The task is to find the pressure at which AlHO2 (Pmn2_1) has a lattice parameter a of 2.809 Å, within 0.002 Å, using SCAN calculations in VASP 6.6.1. The search is confined to 0, 2.5, 5 and 10 GPa, as these are the only settings at which runs can be made.

The search opens at 10 GPa, with a result of 2.787 Å.

It is well established that pressure usually shortens the lattice parameters. Given that the current value is too low, 5 GPa is the natural next choice, and it yields 2.806 Å.

The direction was right but the distance was not, so 2.5 GPa comes next, with a result of 2.815 Å.

The two neighbouring settings 2.5 GPa and 5 GPa straddle the target of 2.809 Å, but neither result is close enough to count. The smaller miss belongs to 5 GPa, with 2.806 Å. Joining the two results with a straight line puts the target at about 4.2 GPa.